**Determination of the share of S replaced by P at which TaAgS3 (Cmcm) attains a target lattice parameter c**

The aim was to find the share of S replaced by P for which the lattice parameter c of TaAgS3 (Cmcm) equals 7.7506 Å to within 0.0020 Å. To this end, PBE calculations were run with GPAW 26.7.0. The accessible settings are restricted to 0, 5.56, 8.33 and 16.67 %, and no runs are possible at any other value.

A first calculation was made at 5.56 %, yielding 7.7576 Å. The first value lies above the target. To establish which way to proceed, a second run was carried out at 8.33 %. The result was 7.7506 Å. This lies within the tolerance, and the search is ended.